Screening crystals of space group Amm2 for a chosen value of volume per atom

We search 11 crystals of space group Amm2 for a volume per atom of 7.324 Å³, within 1.000 Å³, calculating one candidate at a time with PBEsol in VASP.

Each candidate's mean atomic mass is known already. These values are listed below.

\begin{tabular}{lr}
\hline
candidate & mean atomic mass (u) \\
\hline
Zr2TiMoSi8 & 45.91 \\
CsKPb2Br6 & 106.58 \\
NbInPb2O6 & 71.81 \\
KPbBr3 & 97.20 \\
Zn4In2CuAgSe8 & 80.90 \\
AlB3P2N2 & 18.67 \\
HfPN3 & 50.30 \\
B4PN3 & 14.53 \\
B4AsP3 & 26.39 \\
AlGaIn2As4 & 78.25 \\
Co4Ru2WMo & 89.71 \\
\hline
\end{tabular}

For crystals of space group Amm2, earlier results indicate that the mean atomic mass and the volume per atom mostly rise together, with a higher mean atomic mass going with a larger volume per atom. We let this guide the search.

For the first candidate, B4AsP3, the calculation gives 12.053 Å³. That is too high, so the next candidate should have a lower mean atomic mass: B4PN3, with 14.53 u, which gives 7.288 Å³. We have therefore found the crystal in question and can stop here.